### Finding the biaxial strain in the (001) plane at which Si2Ge (Imm2) reaches a target mean nearest-neighbour distance

Calculations with PBEsol in VASP determine at which biaxial strain in the (001) plane the mean nearest-neighbour distance of Si2Ge (Imm2) reaches 2.3825 Å within 0.0010 Å. Calculations are available only at -0.8, 0, +0.8 and +1.6 %.

We start at -0.8 %, which gives 2.3596 Å. The result is too low. It is known that stretching a crystal usually moves its atoms apart, which points to 0 %. The run at 0 % gives 2.3671 Å.

From a straight line through the last two results, the target lies at about +1.64 %. We run at +1.6 %, the nearest setting available, and obtain 2.3823 Å. The result matches the target of 2.3825 Å within tolerance, and no further runs are needed.